**Dependence of the volume per atom of TaPtS4 (P2/m) on pressure**

The aim is the pressure giving TaPtS4 (P2/m) a volume per atom of 18.83 Å³, within 0.04 Å³, found by PBE+D3(BJ) calculations in GPAW 26.7.0. The runs are restricted to 0, 0.5, 1 and 2 GPa.

The search starts at 0 GPa, with 19.09 Å³. The result is too high, and because pressure lowers the volume per atom, the correction points toward 1 GPa. The run there gives 18.63 Å³. By a straight line through the two latest runs, the target lies at about 0.57 GPa, so 0.5 GPa is next, giving 18.85 Å³. This is within the tolerance of the target, and the search ends.